Finding the pressure that gives Si3Ge2SnC2 (Cm) a target lattice parameter b

We want the pressure at which Si3Ge2SnC2 (Cm) has a lattice parameter b of 3.1588 Å, give or take 0.0030 Å. The runs below use r2SCAN in VASP. The choice is limited to 0, 1.5, 3 and 6 GPa, so any answer has to be one of those.

A first calculation at 0 GPa comes out at 3.1733 Å. At this point the result is too high. The physics helps here: pressure usually shortens the lattice parameters. So 1.5 GPa is the sensible next step, and it returns 3.1594 Å. That meets the target within the tolerance, and the search ends here.